We wish to know the biaxial strain in the (0001) plane at which the in-plane stress of Sb2TeSe2 (R3m) comes to 1.12 GPa, give or take 0.20 GPa. Calculations with PBE+D3, carried out in Quantum ESPRESSO, will settle the question. The settings at which a run can be made are -2, -1, +1 and +2 %, and none besides.

The opening run is made at +1 %, and it returns 0.80 GPa.

It is known that more stretching needs more tensile stress. With the present result too low, that points us towards +2 %, and the calculation there gives 1.55 GPa. The target of 1.12 GPa lies between the results for +1 % and +2 %, which are neighbouring settings, but neither result is within the tolerance. The closer of the two is +1 %, with 0.80 GPa. A straight line between the two results reaches the target at about +1.4 %.